Finding a crystal of the desired lattice thermal conductivity at 300 K among crystals of space group P3m1

We looked for a crystal with a lattice thermal conductivity at 300 K of 13 W/(m K), within 2 W/(m K), among 10 crystals of space group P3m1. Each candidate was calculated in turn with PET-OMat-S+D3(BJ) in UPET.

For each candidate, the transverse speed of sound was available from previous calculations, as the table shows.

| candidate | transverse speed of sound (km/s) |
|---|---|
| Al2AsP | 3.69 |
| Ga5InSb6 | 2.12 |
| GaInP2 | 2.88 |
| Zn2TeS | 2.10 |
| Zn2BeS3 | 3.23 |
| Al2Ga4Sb3As3 | 2.55 |
| Zn3TeS2 | 2.37 |
| GaInBP3 | 2.61 |
| Al3As2P | 3.53 |
| Ga5InP6 | 3.18 |

Earlier results for crystals of space group P3m1 had shown that those with a higher transverse speed of sound mostly had a higher lattice thermal conductivity at 300 K, and this guided the choice. The first crystal calculated was Ga5InSb6. Its lattice thermal conductivity at 300 K came out at 6 W/(m K). As the value was below the target, Zn3TeS2 was calculated next, having a higher transverse speed of sound, 2.37 km/s. It gave 8 W/(m K). A linear estimate from the last two results placed the target near a transverse speed of sound of 3.00 km/s. The closest remaining candidate was GaInP2, with 2.88 km/s, which gave 39 W/(m K). A straight line through the two most recent results met the target at a transverse speed of sound of about 2.45 km/s. Since Al2Ga4Sb3As3 came nearest with 2.55 km/s, it was taken next and gave 16 W/(m K). At this stage the search was ended, having found no crystal that met the requirement. The guiding rule, applied to the results so far, called for a transverse speed of sound between 2.37 km/s and 2.55 km/s. The untried candidates were examined and none lay within those bounds. Al2Ga4Sb3As3 had given the nearest result, with 16 W/(m K).